# Finding the pressure at which ZnH6C2 (P2_1/c) reaches a target band gap

At which pressure does the band gap of ZnH6C2 (P2_1/c) reach 6.32 eV, within 0.03 eV? This question is answered by calculations with mTASK in VASP. Before the present calculations, all structures were relaxed with HSE06+D3. Calculations can be carried out only at the following settings: 0, 1, 2 and 3 GPa.

The first run, at 0 GPa, gives 6.88 eV.

An initial value above the target, obtained at the limit of the range, left settings on only one side to try. Next was 2 GPa: 6.34 eV.

This result lies within the tolerance of the target, and the search ends here.